The question is which of 9 crystals that contain sulfur has an effective hole mass of 0.89 mₑ, within 0.02 mₑ. I calculate the effective hole mass with mBEEF in VASP 6.6.1, one candidate at a time. The geometries come from an earlier relaxation with HSE06.

For each candidate, the band gap is known from earlier calculations:

| candidate | band gap (eV) |
|---|---|
| CuCSN (P6_3mc) | 2.6 |
| AlCuS2 (R-3m) | 2.1 |
| YCuS2 (R-3m) | 2.5 |
| Zn2Cd2SeS3 (R3m) | 1.9 |
| GaCuS2 (R-3m) | 1.1 |
| ScCuS2 (R-3m) | 1.8 |
| In2S3 (Cc) | 2.3 |
| AgSbS (Pnma) | 0.5 |
| ZnHg2PbS4 (R3m) | 0.9 |

Earlier results for crystals that contain sulfur show that those with a larger band gap mostly have a larger effective hole mass. I used this to guide the choice. I began with Zn2Cd2SeS3. Its effective hole mass comes out as 0.41 mₑ. Below the target, so next comes YCuS2, whose band gap is larger at 2.5 eV. It gives 0.71 mₑ. That is too low, so the next candidate should have a larger band gap. I chose CuCSN, whose band gap is 2.6 eV. It gives 0.90 mₑ. That matches the target of 0.89 mₑ, and the search ends after three runs.